The aim was to find which of 14 crystals that contain lutetium had a formation energy of -1.7867 eV/atom, within 0.1000 eV/atom. The formation energy was calculated with MACE-MPA-0 in MACE 0.3.16, one candidate at a time.

The mean nearest-neighbour distance of each candidate was known from earlier calculations and is listed in the table below.

| candidate | structure | mean nearest-neighbour distance (Å) |
|---|---|---|
| La3Lu3Ga2O10 | Fmm2 | 2.14 |
| LaLuGa2O6 | R32 | 2.05 |
| LuTaO4 | Cmmm | 2.03 |
| LaLuBiP | R3m | 2.96 |
| Lu2In3Co | P6_3/mmc | 2.90 |
| CeLu2YO6 | R32 | 2.20 |
| Lu2SnTe | I-42d | 2.96 |
| LuAlO3 | Imma | 1.95 |
| LuGaIn2O6 | P-6m2 | 2.09 |
| Lu2TaNbO8 | C2 | 1.97 |
| LuBiO3 | I4/mcm | 2.27 |
| La2LuAl3O9 | P-3m1 | 2.03 |
| LuAlBi2O6 | P4/mmm | 2.10 |
| LuTaN2 | P6_3/mmc | 2.25 |

Since earlier results for crystals that contain lutetium had mostly paired a larger mean nearest-neighbour distance with a higher formation energy, this relation was used to pick the next candidate. First, Lu2In3Co was calculated, giving -0.2295 eV/atom. Since the value was above the target, the search moved to a smaller mean nearest-neighbour distance with LuBiO3, at 2.27 Å, which gave -1.8402 eV/atom. With this result, the crystal that had been sought was found after two runs.